**Matching a required Debye temperature within a set of crystals of space group Pm that contain selenium**

This search looked for a crystal among 11 crystals of space group Pm that contain selenium whose Debye temperature was 148.93 K to within 8.00 K. Each candidate was calculated separately with PET-OMat-S in UPET.

The candidates and their known mean atomic mass were as follows.

```
candidate,mean atomic mass (u)
Fe2TeSe3,79.4
Mg5ZnSe5S,51.2
CdHg5Se6,132.4
Sn6Pb2Te2Se5S,113.0
Cu3AgP4Se4,61.5
Mg2BeCd2HgSe6,79.7
Mg2Zn2Cd4Te5Se3,94.0
Zn7CdTe4Se2S2,81.4
Fe2Te3Se,95.6
Nb2Mo2Se5S,80.5
ZnCd2HgSe2S2,89.1
```

Candidates were picked using a trend seen in earlier results for crystals of space group Pm that contain selenium, where those with a higher mean atomic mass mostly showed a lower Debye temperature.

1. Zn7CdTe4Se2S2 was calculated first and gave 233.72 K.
2. Being too high, the value called for a crystal with a higher mean atomic mass. Fe2Te3Se, at 95.6 u, was chosen and gave 358.47 K.
3. The result for Fe2Te3Se did not follow the rule of thumb and moved away from the target. Mean atomic mass was evidently not all that mattered, and further candidates were calculated. Since the last result exceeded the target, CdHg5Se6 was tried next, as its mean atomic mass of 132.4 u was higher. It gave 152.10 K.

CdHg5Se6 met the target with 152.10 K, after three runs.